Target: a volume per atom of 32.13 Å³ (within 0.04 Å³) for Cd2Hg2Te3S (Pm). The biaxial strain in the (100) plane is varied and each setting is calculated with PBEsol in VASP 6.6.1. Calculations are available only at -2.4, -1.2, 0, +1.2 and +2.4 %.

The first run, at 0 %, gives 31.93 Å³.

So far the value is too low. It is known that stretching a crystal usually gives it more volume. Accordingly +1.2 % is tried next and yields 32.13 Å³.

With this run the target of 32.13 Å³ is reached within the tolerance, after two runs in all.